Among 11 crystals that contain vanadium, one with a formation energy of -2.23 eV/atom, within 0.06 eV/atom, is to be found. Candidates are calculated one at a time with PBEsol in Quantum ESPRESSO 7.5.

The candidates and their mean nearest-neighbour distance, taken from earlier calculations:

| candidate | structure | mean nearest-neighbour distance (Å) |
|---|---|---|
| Ti2NbVCr2N6 | P-3m1 | 2.0653 |
| Ti2VCN2 | Imm2 | 2.0682 |
| VPb3O5 | I4/mcm | 2.0714 |
| Na2VOsO6 | R-3 | 1.9982 |
| ScV2BrN2 | P-6m2 | 2.0873 |
| TiV2AgO6 | Cm | 1.9331 |
| VInGe2 | R3m | 2.5723 |
| V3WO8 | C2/m | 1.9360 |
| NbVN2 | Pmm2 | 2.1001 |
| Hf2Nb2VC5 | R3m | 2.2088 |
| Ta2VN3 | R32 | 2.1544 |

Previous results for crystals that contain vanadium indicate that a larger mean nearest-neighbour distance mostly comes with a higher formation energy. Candidates were chosen with this in mind.

First candidate: Ti2VCN2. Result: -1.44 eV/atom. Too high. Next comes TiV2AgO6, whose mean nearest-neighbour distance is smaller (1.9331 Å). Result: -2.20 eV/atom. This crystal matches the target, so the search is stopped. Total: two runs.